Selecting crystals of four elements by their mean nearest-neighbour distance: a worked example

Goal: among 12 crystals of four elements, find one whose mean nearest-neighbour distance is 2.1774 Å within 0.0300 Å. Method: PET-OMat-S calculations in UPET 0.3.1, one candidate after another. The following table shows each candidate with its known mean atomic mass.

```
candidate	mean atomic mass (u)
Sn2PbTe2Se (P2_1/m)	130
CrCuGe2O6 (R3)	36
Sc2B2SbP3 (Fmm2)	41
GaIn4Sb3P2 (R3m)	96
ZrHfTi2O8 (P422)	41
LiAlAgAu (F-43m)	85
CoIrRuSi6 (P3m1)	58
Hf3Al2Pb3C2 (P-4m2)	124
Al2GaAu3Te6 (Cm)	123
TiReSnTe6 (Cm)	124
Li2MnCoAs2 (P-4m2)	46
FeCoNiPb (F-43m)	95
```

The choice is guided by earlier results for crystals of four elements. In these, the crystals with a higher mean atomic mass mostly also have a larger mean nearest-neighbour distance.

1. The first candidate is CoIrRuSi6. Its mean nearest-neighbour distance comes out as 2.3767 Å.
2. To lower the result, we choose a lower mean atomic mass. The candidate CrCuGe2O6 (36 u) gives 1.9246 Å.
3. Linear estimate from the last two results: mean atomic mass about 48 u. The nearest remaining candidate, Li2MnCoAs2 at 46 u, gives 2.4898 Å.
4. The result is above the target. The next choice is a crystal with a lower mean atomic mass: Sc2B2SbP3, at 41 u. It gives 2.1708 Å.

This crystal meets the target of 2.1774 Å within the tolerance. The search ends here, after four runs.